This entry records a search among 10 films with (10-10) faces that contain ruthenium for one with a work function of 4.411 eV, within 0.040 eV. Candidates are calculated one after another with PBE, using GPAW. The candidates and their mean nearest-neighbour distance, taken from earlier calculations, are shown below.

```
candidate	crystal structure	film	mean nearest-neighbour distance (Å)
Al2Ru(10-10)	–	7 Å, Ru at the surface	2.571
IrRu2(10-10)	–	7 Å, Ir at the surface	2.618
FeRu4(10-10)	–	12 Å, Fe at the surface	2.609
Fe4Ni3Ru2(10-10)	–	10 Å, Ru at the surface	2.442
IrRu4(10-10)	–	12 Å, Ir at the surface	2.636
PtRu2(10-10)	–	7 Å, Pt at the surface	2.628
Ru(10-10)	–	12 Å, Ru at the surface	2.636
Al6Cu2Ru(10-10)	P-3m1	14.1 Å	2.481
NiRu2(10-10)	–	7 Å, Ni at the surface	2.549
CoRu4(10-10)	–	12 Å, Co at the surface	2.596
```

The choice is guided by earlier results for films with (10-10) faces that contain ruthenium: in these, the work function is mostly larger where the mean nearest-neighbour distance is larger. The search starts with IrRu4(10-10), which gives 5.300 eV. The result exceeds the target, so a crystal with a smaller mean nearest-neighbour distance is needed. Al6Cu2Ru(10-10), with 2.481 Å, gives 4.437 eV. With this result the crystal sought has been found, and the search ends.